# Finding the pressure that gives TaNb2VO10 (Pm) a target lattice parameter b

The task is to find the pressure at which TaNb2VO10 (Pm) has a lattice parameter b of 3.6733 Å, to within 0.0060 Å. The lattice parameter b is calculated with PBE in VASP. Runs are possible at 0, 1.5, 3, 4.5 and 6 GPa and at no other setting.

We start at 0 GPa. The result is 3.8023 Å. It is known that pressure usually shortens the lattice parameters. Since the value so far is too high, this points the search toward 1.5 GPa, and that setting gives 3.7863 Å. The last step went the right way but not far enough, so the next run is at 3 GPa, further on. It gives 3.7641 Å. We are moving the right way but have not arrived yet, so we continue to 4.5 GPa. The result is 3.7131 Å. A straight line through the last two runs reaches the target at about 5.7 GPa. The nearest available setting is 6 GPa, which gives 3.6730 Å. The search is therefore complete after five runs, with the result within the tolerance.